We ask at which strain along [0001] under uniaxial stress the volume per atom of MgCd2Ag4Sn (R-3m) reaches 19.749 Å³, within 0.006 Å³, and answer with MACE-MPA-0 calculations in MACE 0.3.16. Runs are available at -1.5, -1, -0.5 and 0 % and at no other setting.

The search begins at -1.5 %, which gives 19.668 Å³. With the value too low, the study turns to the side that the physics favours, because stretching a crystal usually gives it more volume. It runs -1 % and obtains 19.708 Å³. A straight line through the two latest points meets the target near -0.49 %. At -0.5 %, the closest available setting, we obtain 19.749 Å³. With this the search reaches 19.749 Å³ within the tolerance and stops.